### Choosing the share of Cl replaced by Br that gives AgCl (rock salt) a target volume per atom

The volume per atom of AgCl (rock salt) is to be brought to 22.811 Å³, within 0.100 Å³, by choosing the share of Cl replaced by Br. Calculations use PBEsol in VASP. Only the settings 0, 25, 50, 75 and 100 % are available for calculation.

A first calculation at 25 % gives 20.881 Å³.
The value is too low. The direction is not yet known, so a further run is made at 50 %. It yields 21.556 Å³.
A straight line through the last two runs reaches the target at about 96 %. The nearest available setting is 100 %, which gives 22.820 Å³.
This is within the tolerance. The search is complete.